For AlAs (zinc blende), the question is at which biaxial strain in the (111) plane the minimum direct gap reaches 2.01 eV, within 0.01 eV. Calculations with PBE in Quantum ESPRESSO answer it one run at a time. Before these calculations, each structure was relaxed with another method, PBEsol. Only the following settings can be computed: -2, -1, 0, +1 and +2 %.

At 0 %, the starting point, the result is 1.95 eV. That is too low, and a single run does not show which way to move, so a second run is made at +1 %. It gives 1.75 eV.

The wrong direction, as it turned out. A run at -2 %, on the other side, yields 2.03 eV. With the target caught between -2 % and 0 %, a run at -1 % comes next. The result is 2.01 eV. With this, the target of 2.01 eV is met within the tolerance, and no further runs are needed.

Taken together, the runs described above look like this, listed in the order they were performed.

| strain (%) | minimum direct gap (eV) |
|---|---|
| 0 | 1.95 |
| 1 | 1.75 |
| -2 | 2.03 |
| -1 | 2.01 |